### Searching among crystals of space group R-3m that contain oxygen for a given band gap

We search 9 crystals of space group R-3m that contain oxygen for a band gap of 0.81 eV, within 0.10 eV, calculating one candidate at a time with PBE in VASP. The calculations use crystal structures that had already been relaxed with another method, r2SCAN.

The table below gives the mean atomic mass of each candidate, which is already known.

| candidate | mean atomic mass (u) |
|---|---|
| LiBiO2 | 62.0 |
| Mg6ZnO7 | 23.1 |
| MgZnO2 | 30.4 |
| Zr4HfO10 | 46.9 |
| AgBiO2 | 87.2 |
| KBiO2 | 70.0 |
| NaCoO2 | 28.5 |
| RbBiO2 | 81.6 |
| NaBiO2 | 66.0 |

Among crystals of space group R-3m that contain oxygen, a higher mean atomic mass has mostly gone together with a smaller band gap in earlier results. This trend, which we apply only within crystals of space group R-3m that contain oxygen, guides our choice. We start with AgBiO2 and obtain a band gap of 0.00 eV. Since the result is below the target, we turn to a crystal with a lower mean atomic mass, namely KBiO2 (70.0 u). It gives 0.90 eV. This crystal satisfies the target of 0.81 eV, which ends the search.